Our goal is a crystal with an effective electron mass of 0.318 mₑ, within 0.020 mₑ, chosen from 13 crystals that contain indium. The calculations use r2SCAN+D3(BJ)-ATM in the unnamed plane-wave code, and we run them for one candidate at a time. Here are the candidates together with their band gaps, taken from earlier calculations.

```
candidate	structure	band gap (eV)
GaInF6	R-3	5.6
AlInO3	R3c	3.2
YAlGaInO6	R3	3.5
Ga3InTeSe3	P3m1	0.8
In2O3	Pbca	1.7
ScAlIn2N4	Fmmm	1.7
In5BN6	P31m	0.4
Ga3In5Te2Se2S4	P3m1	0.4
ScAlIn2N4	C2	2.2
Sc2AlIn2N5	R3m	2.2
Al5GaIn2As8	I-4m2	1.4
Al2GaIn2As5	R3m	0.7
In5As4P	I-4	0.3
```

Earlier calculations on crystals that contain indium show a trend that guides our choice: crystals of this kind with a larger band gap mostly have a larger effective electron mass.

We start with Al2GaIn2As5, whose effective electron mass comes out as 0.070 mₑ. Since the value is too low, a crystal with a larger band gap is chosen next. This is AlInO3, with 3.2 eV, and it gives 0.317 mₑ. We can stop here: this crystal meets the target of 0.318 mₑ.